For SiC (P6_3mc), the question was at which strain along [1-100] under uniaxial stress its volume per atom would equal 10.389 Å³, to within 0.007 Å³. Runs with PET-OMAD-S in UPET 0.3.1 were made to answer it. Runs were possible at -1, -0.5, 0, +0.5 and +1 % and at no intermediate or further settings.

The search began at +1 %, which gave 10.421 Å³. The result up to this point had been too high. As stretching a crystal usually gives it more volume, 0 % lay on the side that should correct this, and it gave 10.348 Å³. Drawing a straight line through the last two results placed the target near +0.56 %. The closest setting available was +0.5 %, and it gave 10.385 Å³. This was within the tolerance, and the search ended there.